We have 10 crystals of four elements. We want one with a minimum direct gap of 0.91 eV, give or take 0.07 eV. Each candidate is calculated in turn, using LDA in VASP 6.6.1. The table below lists the volume per atom for each candidate. These values come from earlier calculations.

```
candidate            volume per atom (Å³)
Al3In3As5P (P3m1)                  24.460
ScGe2SbS5 (P3m1)                   20.216
YNbSi2O8 (I-4)                      9.684
HfTiPb2O6 (P4/m)                   12.580
Al6Sb2As3P (Pmm2)                  24.027
In2Au2Se3S (C2)                    24.216
Li2ZrMoO6 (R-3)                    10.464
NaAg2AsS4 (I-42m)                  22.079
ZrHfNi2Sn2 (R3m)                   18.022
ZrSn2Pb3O9 (P4/mmm)                13.453
```

We can use a trend seen in crystals of four elements. Those with a larger volume per atom mostly have a smaller minimum direct gap. First up: ZrSn2Pb3O9. We get a minimum direct gap of 2.55 eV. Too high, so the next pick has a larger volume per atom. That is In2Au2Se3S, at 24.216 Å³, and it comes out at 0.70 eV. Fit a straight line to the last two points. The target falls at a volume per atom of roughly 22.994 Å³. We pick NaAg2AsS4 (22.079 Å³), the nearest one left. We get 0.94 eV. This crystal meets the target, 0.91 eV, and we stop after three runs.